The question is which strain along [001] under uniaxial stress brings the maximum zone-centre phonon frequency without LO shift of PdIr2 (I4/mmm) to 189.9 cm⁻¹, with a tolerance of 0.5 cm⁻¹. It is answered with PBE calculations in VASP 6.6.1. Results can be obtained for -4.5, -3, -1.5 and 0 %, and for no setting in between or beyond.

Starting at −4.5 %, the result is 204.8 cm⁻¹. The first run used the setting at one end of the range. Its value was too high. Only settings on one side are left, so −3 % is next. It gives 197.9 cm⁻¹. The last two runs define a straight line that meets the target at about −1.3 %. Running at the nearest available setting, −1.5 %, gives 190.8 cm⁻¹. The change was in the right direction but too small. A run further on, at 0 %, gives 188.4 cm⁻¹. None of the available settings reaches 189.9 cm⁻¹ within the tolerance. The target lies between the results of the adjacent settings −1.5 % and 0 %, and −1.5 % is the closer of the two at 190.8 cm⁻¹. Linear interpolation gives an estimate of about −0.9 %.